### Identifying one of the films with (100) faces with a specified ionisation energy

The task is to find which of 15 films with (100) faces has an ionisation energy of 4.67 eV, within 0.10 eV. The ionisation energy is calculated for one candidate at a time with PBEsol in the unnamed plane-wave code.

The candidates and their band gap, as obtained in earlier calculations, are as follows.

```
candidate,crystal structure,film,band gap (eV)
Al3Ga2Sb5(100),C2,19.4 Å,0.54
CdHg2Se2S(100),Cmc2_1,19.2 Å,0.44
BeAg2SnS4(100),I-4,11.3 Å,1.22
Zn2CdTe3(100),I-4m2,4.4 Å,2.05
Mg2ZnCdSe4(100),I-42m,8.9 Å,0.45
Sr2ZnAsP(100),Cmc2_1,8.4 Å,0.61
SrCl2(100),Pnnm,13.2 Å,5.04
PbSbS2Br(100),C2/m,20.5 Å,0.72
CaLi2SiO4(100),I-42m,7.5 Å,3.73
In3SbAsP(100),Imm2,8.7 Å,0.62
SrS3(100),Aea2,13.5 Å,0.95
Ga2InAs3(100),Imm2,4.1 Å,1.52
GeO2(100),rutile,17.7 Å,1.85
ZrTiO4(100),I-4m2,7.8 Å,3.02
Y10S2O13(100),–,"11 Å, S at the surface",2.20
```

Earlier results for films with (100) faces show that those with a larger band gap mostly have a higher ionisation energy. This trend guides the choice of candidates here. For Y10S2O13(100), the first candidate, the calculation gave 5.39 eV. Too high. Following the rule of thumb, Ga2InAs3(100) was chosen next for its smaller band gap of 1.52 eV, and it gave 5.18 eV. As the value is too high, the search moved to a smaller band gap, choosing BeAg2SnS4(100) (1.22 eV). The calculation gave 5.35 eV. For BeAg2SnS4(100), the result moved in the wrong direction. This shows that the band gap is not all that matters. The search continues with the remaining candidates. As the value is too high, the search moved to a smaller band gap, choosing Al3Ga2Sb5(100) (0.54 eV). The calculation gave 4.63 eV. This identifies the crystal in question, and no further candidates were examined.